Which of 14 crystals that contain aluminium has a Debye temperature of 558.3 K, within 40.0 K? We answer this by calculating the Debye temperature of one candidate after another with PBEsol in Quantum ESPRESSO.

The candidates and their known mean atomic mass are as follows.

```
candidate	mean atomic mass (u)
AlRh (NiAs type)	64.95
AlB3N4 (Cm)	14.43
AlGa2PN2 (I-4m2)	37.57
Al4Sb3As (I-42m)	68.52
Al2GaN3 (I4/mmm)	27.62
TiAlCu (P3m1)	46.13
Al3BP4 (P-43m)	26.96
AlRu4Si3 (Im-3m)	64.44
AlB3N4 (P-43m)	14.43
ScAl5N6 (R3)	21.99
Al3AsP2 (I-4m2)	36.30
Al3AsP2 (Imm2)	36.30
MgAl2C2 (P-3m1)	20.46
Y2AlInN4 (P3m1)	46.96
```

The choice of candidates follows a trend from earlier results for crystals that contain aluminium: a higher mean atomic mass mostly comes with a lower Debye temperature.

AlB3N4 (P-43m) is calculated first and gives a Debye temperature of 1447.9 K. Being above the target, the result calls for a higher mean atomic mass. The next candidate, AlRu4Si3 at 64.44 u, gives 543.3 K. The search ends with AlRu4Si3, whose result of 543.3 K agrees with 558.3 K within the tolerance.